# Searching films with (100) faces for a given minimum direct gap

This brief searches 10 films with (100) faces for one whose minimum direct gap is 3.28 eV, to within 0.10 eV. Each candidate is calculated in turn with PBE, using Quantum ESPRESSO. The table lists the mean nearest-neighbour distance of each candidate, taken from earlier calculations.

| candidate | crystal structure | film | mean nearest-neighbour distance (Å) |
|---|---|---|---|
| YSc4N5(100) | C2/m | 9.4 Å | 2.1036 |
| InAlN2(100) | Pna2_1 | 11.5 Å | 1.9229 |
| TiSiO4(100) | Cmmm | 6.3 Å | 1.7623 |
| Bi2SeO2(100) | I4/mmm | 3.9 Å | 2.2893 |
| GeO2(100) | rutile | 20.1 Å | 1.8855 |
| NbAlO4(100) | C2/m | 11.7 Å | 1.8731 |
| SrCdGeTe4(100) | P-42m | 21.0 Å | 2.7886 |
| GaAlN2(100) | Pmn2_1 | 6.3 Å | 1.8496 |
| YSc2InN4(100) | I-4m2 | 11.7 Å | 2.2374 |
| Ga2InBi3(100) | I-4m2 | 4.6 Å | 2.7904 |

Among films with (100) faces, a larger mean nearest-neighbour distance mostly goes with a smaller minimum direct gap, according to earlier results. The search uses this to choose the next candidate.

For GaAlN2(100), the first candidate, the calculated minimum direct gap is 2.21 eV. The value falls short of the target, so the next choice is TiSiO4(100), whose mean nearest-neighbour distance is smaller at 1.7623 Å. Its result is 3.35 eV. This crystal meets the target within the tolerance, which ends the search after two runs.